Here we want to know what pressure brings the volume per atom of Al4GeC2 (R3m) to 13.56 Å³, within a tolerance of 0.07 Å³. Each step is a calculation with PET-OMAD-S using UPET. Keep in mind that runs can only be done at the following settings: 0, 1.5, 3 and 6 GPa.

Starting at 3 GPa, the result is 13.76 Å³. So far the value is too high. Since pressure lowers the volume per atom, the next setting should lie on the side this points to, so we try 6 GPa. It gives 13.41 Å³. The search ends without a match. The target of 13.56 Å³ lies between the results for 3 GPa and 6 GPa, which are neighbouring settings, but neither result is within the tolerance. The closer one is 6 GPa, with 13.41 Å³. A straight line between the two results reaches the target at about 4.7 GPa.